### A search for a set minimum direct gap across crystals that contain oxygen

Goal: pick, from 10 crystals that contain oxygen, a crystal with a minimum direct gap of 3.8 eV within 0.2 eV. The minimum direct gap comes from evGW0@r2SCAN runs in VASP, one candidate at a time. The structures are relaxed with PBEsol first and then used as they are.

We have the mean atomic mass for all candidates in advance, as listed here.

| candidate | mean atomic mass (u) |
|---|---|
| SiO2 (P4_12_12) | 20.03 |
| LaSO (Cmce) | 62.32 |
| Ca2Ti2S3O3 (Fmm2) | 32.01 |
| Na2ScH4ClO4 (P4/nmm) | 16.20 |
| Na2AlH4ClO4 (P4/nmm) | 14.70 |
| GeO2 (P4_12_12) | 34.88 |
| AsO2 (C2/c) | 35.64 |
| Zr2N2O (I4/mmm) | 45.29 |
| Na2BH4ClO4 (P4/nmm) | 13.36 |
| Ca2Hf2S3O3 (Fmm2) | 58.13 |

Earlier results for crystals that contain oxygen show that a higher mean atomic mass mostly goes with a smaller minimum direct gap. This guides the choice of the next candidate. First, Na2BH4ClO4 yields 8.4 eV. To bring the value down, we pick a crystal with a higher mean atomic mass, Zr2N2O at 45.29 u. It gives 3.2 eV. The value undershoots, so we select GeO2, whose mean atomic mass of 34.88 u is lower. This gives 6.8 eV. The result exceeds the target. We move to a higher mean atomic mass and take AsO2 (35.64 u), which yields 4.2 eV. The search ends without a match. The results so far and the search rule put the wanted crystal at a mean atomic mass between 35.64 u and 45.29 u, but no untried candidate falls in that range. The closest result belongs to AsO2, at 4.2 eV.